We want to find the strain along [0001] under uniaxial stress at which the volume per atom of K2GeF6 (P-3m1) reaches 14.248 Å³, within 0.009 Å³. We answer this with calculations using PBEsol in VASP 6.6.1. Only the following settings are possible for the runs: -1, -0.5, 0, +0.5 and +1 %.

The first result, at -1 %, is 14.064 Å³. The result was too low, so the setting had to change. From physics, stretching a crystal usually gives it more volume. This points to 0 %, which gave 14.155 Å³. A linear estimate from the last two runs gives about +1.02 %. The closest setting we have is +1 %. The run there gives 14.251 Å³. This is within the tolerance, and the search is finished.

Every run from the steps above appears in the table below, with the first run at the top.

<table>
<tr><th>strain (%)</th><th>volume per atom (Å³)</th></tr>
<tr><td>-1</td><td>14.064</td></tr>
<tr><td>0</td><td>14.155</td></tr>
<tr><td>1</td><td>14.251</td></tr>
</table>